Among 8 crystals that contain arsenic, one with a minimum direct gap of 0.868 eV (tolerance 0.070 eV) is sought. Candidates are calculated one after the other with G0W0@PBE in VASP. The geometries were taken from an earlier relaxation with PBEsol. The following table lists the candidates together with their known mean atomic mass.

| candidate | structure | mean atomic mass (u) |
|---|---|---|
| GaAs | R-3m | 72 |
| Al2Ga2AsP3 | Amm2 | 45 |
| Al3As2P | P3m1 | 44 |
| Ga3InAs4 | P-4m2 | 78 |
| AlGa2InAs4 | Pm | 73 |
| Ca2AsCl | P3m1 | 48 |
| Ga3AsN4 | P3m1 | 43 |
| AlTlAsP | P3m1 | 84 |

In earlier results for crystals that contain arsenic, crystals with a higher mean atomic mass were mostly found to have a smaller minimum direct gap. This is taken into account when selecting the next candidate.

1. Starting with Ga3AsN4, we obtain a minimum direct gap of 0.980 eV.
2. This is too high, so a crystal with a higher mean atomic mass is next: Al2Ga2AsP3, whose mean atomic mass is 45 u. It gives 2.099 eV.
3. The step to Al2Ga2AsP3 increased the distance to the target. Clearly the mean atomic mass does not account for everything, so we continue. To bring the value down, we go to a higher mean atomic mass. The candidate AlGa2InAs4, at 73 u, gives 1.255 eV.
4. That is above the target, so we choose Ga3InAs4, whose mean atomic mass of 78 u is higher. It gives 0.848 eV.

This crystal therefore meets the requirement, which completes the search.